## Adjusting share of Se replaced by S to set the lattice parameter a of GeSe (R3m)

For GeSe (R3m), the share of Se replaced by S giving a lattice parameter a of 3.856 Å, within 0.009 Å, was sought. The runs used rev-vdW-DF2 in VASP. Runs were available for 0, 25, 50, 75 and 100 %, and only for these.

The first run, at 25 %, gave 3.923 Å.

The value was above the target. With one run only the direction was unknown, so 75 % was tried next, giving 3.837 Å.

At 50 %, between 25 % and 75 %, where the target had been bracketed, the result was 3.880 Å.

For the target of 3.856 Å, the search stopped at the neighbouring settings 50 % and 75 %, whose results lay on opposite sides of it and outside the tolerance. Of these, 75 % came closer, with 3.837 Å. A straight-line estimate between the two gave about 64 %.